## Search over biaxial strain in the (010) plane for a chosen density of Ge3Se4O2 (P1)

Which biaxial strain in the (010) plane brings the density of Ge3Se4O2 (P1) to 4.672 g/cm³, give or take 0.010 g/cm³? The answer comes from PBEsol calculations in the unnamed code. No values are stored for settings other than -2.4, -1.2, 0, +1.2 and +2.4 %.

At 0 %, the starting run gives 4.638 g/cm³. It is known that stretching a crystal usually lowers its density. With the current value too low, the next setting is -1.2 %, and it gives 4.703 g/cm³. The search ends without a match. Results for the neighbouring settings -1.2 % and 0 % enclose the target of 4.672 g/cm³, yet both fall outside the tolerance. Of the two, -1.2 % comes closest, at 4.703 g/cm³. Linear interpolation places the target at about -0.6 %.